# Which biaxial strain in the (001) plane brings HfMoO5 (Pm) to the wanted minimum direct gap?

The task is to find the biaxial strain in the (001) plane that brings the minimum direct gap of HfMoO5 (Pm) to 1.52 eV, within 0.03 eV. Calculations with PBE in CP2K answer it. At present the workflow accepts just the settings -3, -1.5, 0, +1.5 and +3 %.

At 0 %, the first calculation yields 1.06 eV. Too low so far. To learn which way to go, we add a run at +3 %, which gives 0.96 eV. The last step goes the wrong way, so we turn to -1.5 %, on the other side. It gives 1.25 eV. The last step goes the right way but not far enough, so we continue to -3 %. It gives 1.51 eV. That meets the tolerance, and the search for 1.52 eV ends here.